Which thickness of a film with (11-20) faces gives Al2PN (P3m1) a minimum direct gap of 1.515 eV, within 0.040 eV? Runs with PBE in VASP 6.6.1 settle it. Runs are possible only at the following settings: 3.5, 5.2, 7 and 8.7 Å.

First run: 3.5 Å, result 2.704 eV. Starting at the extreme setting left a value that is too high. Every remaining setting lies on one side. The next run uses 7 Å and gives 1.532 eV. This is within the tolerance of the target, so the search ends.